We want the thickness of a film with (100) faces at which ZnHgSe2 (Pna2_1) has an electron affinity of 4.533 eV, give or take 0.030 eV. To find it we run r2SCAN calculations with the unnamed code. We're limited here, because the only settings available for a run are 3.6, 7.2, 10.7 and 14.3 Å.

First we try 7.2 Å. That gives 4.372 eV.

The value falls short, and with only one point we don't know which way to go. A second run at 10.7 Å gives 4.546 eV.

That result is within the tolerance, and the search ends.